Searching crystals with the zinc-blende structure for the desired band gap

The aim here is to find which of 10 crystals with the zinc-blende structure has a band gap of 2.90 eV within 0.09 eV, calculating the band gap with B3PW91 in PySCF 2.15.1 for one candidate at a time. The crystal structures used here had been relaxed beforehand with PBE. The candidates are listed below together with their mean atomic mass, known in advance.

```
candidate  mean atomic mass (u)
ZnSe                       72.2
ZnTe                       96.5
ZnS                        48.7
AlP                        29.0
InSb                      118.3
GaAs                       72.3
GaN                        41.9
BAs                        42.9
GaP                        50.3
AlN                        20.5
```

Among crystals with the zinc-blende structure, a higher mean atomic mass has mostly gone along with a smaller band gap in earlier results, which served as a guide in this search.

1. The first calculation, for BAs, gives a band gap of 2.39 eV.
2. Being too low, the result leads to AlN, a candidate with a lower mean atomic mass of 20.5 u. Its calculation gives 5.02 eV.
3. The two most recent results, joined by a straight line, point to a mean atomic mass near 38.6 u, and GaN, with 41.9 u the closest of those left, gives 2.99 eV.

This is the crystal the search was looking for, so no further candidates were examined.